For MnFeSb2O6 (R3), the aim was to find the strain along [0001] under uniaxial stress at which the volume per atom came to 12.01 Å³, to within 0.02 Å³. This was done by calculations with PBEsol, using VASP. No settings other than 0, +1, +2 and +3 % could be used for the runs.

Starting at +1 %, the calculation gave 12.12 Å³.
The value obtained so far was too high. Since stretching a crystal usually gives it more volume, the next run used 0 %, which gave 12.02 Å³.
Since the value was within the tolerance, the search concluded, having required two runs in all.